Volume per atom of Rb2MnSe2 (Ibam) as a function of biaxial strain in the (100) plane

Which biaxial strain in the (100) plane gives Rb2MnSe2 (Ibam) a volume per atom of 33.9 Å³, within 0.1 Å³? Runs with PBE in Quantum ESPRESSO settle it. Runs are possible only at the following settings: -1.2, 0, +1.2 and +2.4 %.

Starting at 0 % gives 34.3 Å³. So far the result is too high. Because stretching a crystal usually gives it more volume, the search moves to −1.2 %, which gives 33.9 Å³. The result lies within the tolerance, so no further run is needed.